The aim here is to find the share of Al replaced by Ga at which Sc4Al3InN8 (P2/m) has a formation energy of -1.0079 eV/atom, give or take 0.0200 eV/atom, using calculations with PBEsol in VASP 6.6.1. Any answer has to come from a short list, since runs are available at 0, 33.3, 66.7 and 100 % and nowhere in between.

We begin at 66.7 %, which yields -1.1422 eV/atom.

The result lies below the target. To learn which way to move, we need a second point, so the next run is at 0 %. It comes out at -1.4017 eV/atom.

Since the result moved the wrong way, 100 %, on the opposite side, comes next, with -1.0156 eV/atom.

Close enough to the target of -1.0079 eV/atom, that result ends the search.